Goal: find the biaxial strain in the (001) plane at which the band gap of AlAs (zinc blende) reaches 1.28 eV, within 0.01 eV. Calculations with revPBE in FLEUR MaX-R8.1 answer this. Structures were relaxed beforehand with PBEsol. Possible settings: 0, +0.75, +1.5 and +2.25 % only.

Run one is at 0 % and gives 1.52 eV. +0.75 % comes next, because the first run, made at an extreme setting, gave too high a value and left settings on one side only. Result: 1.43 eV. A straight line through the last two runs reaches the target at about +2.00 %. The nearest available setting is +2.25 %, which gives 1.28 eV. Close enough to 1.28 eV, and the search stops here.